At which share of Br replaced by Cl does Sr2IBr3 (P-6m2) have a lattice parameter a of 5.29 Å, within 0.01 Å? Calculations with r2SCAN in GPAW provide the answer. Runs exist for 0, 33.3, 66.7 and 100 % and for no other settings, so the question has to be answered on this grid.

A first calculation at 66.7 % yields 5.02 Å.

That is too low, and a single run does not show which way to move, so a second run follows at 33.3 %. It gives 5.16 Å.

A linear estimate based on the last two runs places the target at roughly 2 %. At 0 %, the closest setting we can use, the result is 5.29 Å.

This result is close enough to the target of 5.29 Å, and the search stops after three runs.